Here we look for a crystal with a density of states near the Fermi level of 0.74 states/eV per atom, within 0.01 states/eV per atom, among 8 crystals of space group P4/mbm. One candidate at a time is calculated with PBEsol using SIESTA 5.4.2. Earlier calculations give the mean nearest-neighbour distance of each candidate, listed in the table below.

```
candidate	mean nearest-neighbour distance (Å)
TiTa2Si2	2.50
Zr2WSi2	2.55
TiNb2Si2	2.51
Zr2TaSi2	2.58
Lu2Pd2Sn	2.80
Lu2Pd2Pb	2.84
Lu2Pd2Si	2.71
La2CdRh2	2.89
```

Here a trend helps: among crystals of space group P4/mbm, a larger mean nearest-neighbour distance mostly goes with a higher density of states near the Fermi level, according to earlier results. This guides which candidate to try next.

1. The first candidate is TiTa2Si2, and its density of states near the Fermi level comes out as 0.28 states/eV per atom.
2. That falls short, so the next candidate is La2CdRh2, with a larger mean nearest-neighbour distance of 2.89 Å. Its result is 0.74 states/eV per atom.

Here we have found the crystal we wanted, after two runs.